**Search for the strain along [0001] under uniaxial stress at which GaBP2 (P3m1) reaches a set uniaxial stress**

Aim: the strain along [0001] under uniaxial stress that brings the uniaxial stress of GaBP2 (P3m1) to 5.95 GPa, within 0.60 GPa. Method: SCAN in GPAW. The protocol allows runs at -2, -1, +1 and +2 % and at no other settings.

At -1 %, the first calculation yields -3.18 GPa.

The last run left the value too low. Given that more stretching needs more tensile stress, the next setting should be +2 %. With it I get 5.93 GPa.

With this the target is met, and I close the search after two runs.